### Which pressure gives TiNb3O8 (Immm) the right volume per atom

At which pressure does TiNb3O8 (Immm) reach a volume per atom of 11.52 Å³, within 0.04 Å³? We answer that by running PET-OMat-S calculations in UPET. We can only run it at 0, 4, 8 and 16 GPa, so those are the settings to pick from.

At 0 GPa, the result is 11.90 Å³. We know that pressure lowers the volume per atom. With the current value too high, the sensible next step is 4 GPa, and that gives 11.69 Å³. If you draw a straight line through the last two points, it reaches the target near 7.2 GPa. So we go to 8 GPa, the closest available, and get 11.50 Å³. That lands inside the tolerance around the target of 11.52 Å³, so we stop.